**The maximum zone-centre phonon frequency without LO shift of crystals of space group P-3m1: a search for a target value**

The task is to find a crystal with a maximum zone-centre phonon frequency without LO shift of 273 cm⁻¹ among 11 crystals of space group P-3m1. A result within 7 cm⁻¹ counts. We run GFN1-xTB in tblite 0.8.0, one candidate at a time.

Before we start, here is the volume per atom of each candidate, taken from earlier calculations.

| candidate | volume per atom (Å³) |
|---|---|
| W2SeS3 | 17.490 |
| Al3AsP2 | 16.990 |
| LiMo3S6 | 16.209 |
| V3WC4 | 9.197 |
| SiGe2 | 23.434 |
| WSeS | 17.944 |
| SiGe3 | 23.729 |
| Ag3IBr2 | 26.417 |
| Si3Sn | 24.121 |
| SiGe | 23.086 |
| Ge2Sn | 27.113 |

For crystals of space group P-3m1, past results show a trend. When the volume per atom is larger, the maximum zone-centre phonon frequency without LO shift is mostly lower. We let this guide the search.

Our first calculation is for WSeS. It gives 426 cm⁻¹.

Too high, so the next pick has a larger volume per atom. That is Si3Sn, at 24.121 Å³, and it comes out at 456 cm⁻¹.

Against expectation, Si3Sn moved us away from the target. The volume per atom does not settle everything. We continue the search. Since the value exceeds the target, the next candidate should have a larger volume per atom. This is Ge2Sn, at 27.113 Å³, which yields 274 cm⁻¹.

That is our crystal. In total we made three runs.